Our goal: tune the strain along [001] under uniaxial stress until the uniaxial stress of Ni3Cu3Sn2 (Pmm2) comes to 1.178 GPa, to within 0.100 GPa. Each run is a PBEsol calculation done in VASP 6.6.1. The settings we can run are -1, -0.5, +0.5 and +1 %, and those are the only ones available to us.

A first run at -1 % gives -1.173 GPa. The result is too low. It helps to recall that more stretching needs more tensile stress. Following that, we try -0.5 %, which gives -0.585 GPa. If we draw a straight line through the last two points, it hits the target near +1.00 %. So we run at +1 %, the closest available setting, and get 1.146 GPa. That is within the tolerance, and the search stops after three runs.